# Finding the strain along [1-100] under uniaxial stress that gives Si3N4 (P6_3/m) a target minimum direct gap

This section determines the strain along [1-100] under uniaxial stress for which Si3N4 (P6_3/m) attains a minimum direct gap of 4.40 eV, to within 0.01 eV, using PBE calculations in the unnamed code. The calculations are possible at the settings -3, -2, -1 and 0 % and at no others.

Starting at 0 %, the calculation returns 4.45 eV. The search began at one of the two extreme settings, and the value obtained there was too high. This leaves only the settings on a single side as options, and -1 % was run next. It gave 4.43 eV. The direction of the last step was right, but its size was not sufficient. At -3 %, further along, the calculation gives 4.37 eV. The last two runs define a straight line that crosses the target at about -2.0 %. Of the available settings, -2 % is closest, and it yields 4.40 eV. This is within the tolerance, and the search ends here after four runs.